This page records a search among 12 crystals that contain bromine for a minimum direct gap of 3.5 eV, within 0.1 eV. Each candidate is calculated in turn with HSE06@PBE in GPAW. The crystal structures had been relaxed with PBEsol before these calculations. Already available for all candidates is the mean atomic mass, as listed below.

| candidate | structure | mean atomic mass (u) |
|---|---|---|
| NaMgHBr2 | P2/m | 42 |
| Na2BrF | R-3m | 36 |
| RbKBrF | Pmmm | 56 |
| CsKPb2Br6 | P4/mmm | 107 |
| Cs6Br4O | R-3c | 103 |
| Li3Ag3BrCl5 | P3m1 | 50 |
| CsCdBr3 | P6_3/mmc | 97 |
| RbAuBr4 | P2_1/c | 100 |
| MgSnPbBr6 | P312 | 92 |
| NaAgBr2 | R-3m | 73 |
| InTlBrCl | P4mm | 109 |
| Cs2Sr2Br3Cl3 | P-4m2 | 79 |

For crystals that contain bromine, earlier results indicate that the minimum direct gap is mostly smaller when the mean atomic mass is higher. This trend was applied when selecting candidates.

InTlBrCl is calculated first, and its minimum direct gap comes out as 1.8 eV. Too low a value is found, so the search moves to a lower mean atomic mass. For Cs2Sr2Br3Cl3, with 79 u, 6.0 eV is obtained. The linear estimate from the last two results is a mean atomic mass of about 97 u. The remaining candidate nearest to that is CsCdBr3, at 97 u, and it gave 4.1 eV. Following a straight line through the last two results, a mean atomic mass of about 103 u should fit. Cs6Br4O, with 103 u, is the nearest remaining and gives 3.5 eV. The target of 3.5 eV is met within the tolerance, so this crystal is the one that was looked for.